### Dependence of the in-plane stress of Na3LiS4 (P-3m1) on biaxial strain in the (0001) plane

Target: an in-plane stress of 1.66 GPa for Na3LiS4 (P-3m1), to within 0.20 GPa. Variable: biaxial strain in the (0001) plane. Calculations: PBEsol, VASP 6.6.1. Calculations are available only at -2.4, -1.2, +1.2 and +2.4 %.

At -1.2 %, the calculation yields -1.04 GPa. The result is too low. The next setting, +2.4 %, was taken on the side indicated by the fact that more stretching needs more tensile stress. It gave 1.77 GPa. The deviation from the target 1.66 GPa is within the tolerance, so the search stops here.